**KH (rock salt): finding the share of K replaced by Na that gives the wanted Poisson's ratio**

We want the Poisson's ratio of KH (rock salt) to be 0.1793, give or take 0.0030. The setting we change is the share of K replaced by Na. Each run is a PBEsol calculation in Quantum ESPRESSO. Only a fixed set of settings can be run: 0, 25, 50, 75 and 100 %.

At 100 %, the first run gives 0.1712.

The first run sat at one end of the settings, and the value was too low. There is nowhere to go but the other way. So the next run uses 75 %, which gives 0.1886.

The settings 75 % and 100 % are neighbours, and the target of 0.1793 lies between their results. Neither result is within the tolerance, though. The closest is 100 %, with 0.1712. A straight line between the two results reaches the target at about 88 %.